Calculations with r2SCAN in the unnamed code are used to find, among 10 crystals that contain lutetium, one with a band gap of 3.7 eV within 0.2 eV. Each calculation treats a single candidate. For each candidate, the table below gives the volume per atom obtained in previous calculations.

| candidate | volume per atom (Å³) |
|---|---|
| NaLuO2 (R-3m) | 13.1 |
| Lu2SO2 (Ima2) | 16.3 |
| LuYAl2O6 (Imm2) | 10.0 |
| Lu2Ti2O7 (Fd-3m) | 11.4 |
| Lu4Se3S (Pm-3m) | 21.4 |
| Lu2GaP3 (P-6m2) | 20.1 |
| Na2LiLu3Rh3Sb3 (Imm2) | 18.4 |
| Lu3GaO6 (R3) | 12.5 |
| Lu3InN4 (I4/mmm) | 13.2 |
| NaLi2Lu3Rh3Sb3 (Imm2) | 17.9 |

For crystals that contain lutetium, previous calculations indicate that the band gap is mostly smaller where the volume per atom is larger. The candidates are selected on this basis.

Lu3InN4 is calculated first and gives 1.1 eV. Too low a result calls for a smaller volume per atom. The candidate LuYAl2O6, at 10.0 Å³, gives 5.1 eV. By a linear estimate, the target corresponds to a volume per atom of about 11.1 Å³. The candidate nearest to this, Lu2Ti2O7 at 11.4 Å³, yields 3.1 eV. The three runs made did not yield the wanted crystal. Its volume per atom is expected to lie between 10.0 Å³ and 11.4 Å³, an estimate based on the results so far and on the rule that directed the search. Every untried candidate lies outside this interval. The closest value obtained was 3.1 eV, for Lu2Ti2O7.